Which of 15 crystals of two elements has a Fermi velocity of 5.369 ×10⁵ m/s, within 0.400 ×10⁵ m/s, is examined here with LDA in SIESTA 5.4.2, the Fermi velocity being calculated for one candidate at a time. As a starting point, the volume per atom of each candidate, as determined in earlier calculations, is shown below.

```
candidate    structure  volume per atom (Å³)
ScSb         rock salt                  23.9
NiRh2            P-3m1                  12.4
GaSb         rock salt                  23.0
TaTe2             R-3m                  25.7
MoSb           WC type                  19.3
InSi       zinc blende                  26.8
VO2           fluorite                   8.5
CuS          NiAs type                  13.9
AgPd              Pmmn                  15.1
IrRu3             Pmm2                  13.3
SnC            WC type                  14.3
CoCu2         fluorite                  12.6
RhRu3       Cu3Au type                  13.2
ZrAg              R-3m                  18.6
AuSb2         fluorite                  25.7
```

Earlier results for crystals of two elements show that those with a larger volume per atom mostly have a higher Fermi velocity. This trend was used to guide the choice of candidates.

For ZrAg, the first crystal calculated, the Fermi velocity comes out as 3.875 ×10⁵ m/s.

To raise the result, a crystal with a larger volume per atom is selected: MoSb (19.3 Å³). Its calculation yields 5.280 ×10⁵ m/s.

The target of 5.369 ×10⁵ m/s is reached within the tolerance, and the search was completed after two runs with this crystal.